Matching a wanted transverse speed of sound among crystals of space group Pmm2

This section looks for one among 12 crystals of space group Pmm2 with a transverse speed of sound of 1.151 km/s, within 0.060 km/s. Candidates are calculated one at a time with PET-OMat-S in UPET. For each candidate, the known mean atomic mass is listed below.

| candidate | mean atomic mass (u) |
|---|---|
| Ni3Cu3Si2 | 52.9 |
| CuAg5Sn2 | 105.0 |
| MnFe2Ni5Pd4 | 73.8 |
| Al8BiAs7 | 59.3 |
| FeCo2Ni | 58.1 |
| MoGeSnC | 74.8 |
| Mn2CrCo | 55.2 |
| CoPtSiGe | 88.7 |
| Co3CuAg2Sn2 | 86.7 |
| HfTaNb2N4 | 75.2 |
| TaNbC2 | 74.5 |
| MnCoCu5Pd | 67.3 |

The choice is guided by earlier results. For crystals of space group Pmm2, those with a higher mean atomic mass mostly show a lower transverse speed of sound. MoGeSnC is the first candidate. Its transverse speed of sound is 1.923 km/s. This lies above the target. A crystal with a higher mean atomic mass is tried next: CoPtSiGe, at 88.7 u. The result is 2.285 km/s. The value for CoPtSiGe does not follow the rule of thumb. It moved away from the target. Other factors besides the mean atomic mass matter. The search continues. As the result lies above the target, CuAg5Sn2 is chosen next for its higher mean atomic mass of 105.0 u. It yields 1.139 km/s. The result for CuAg5Sn2 is 1.139 km/s. This meets the target.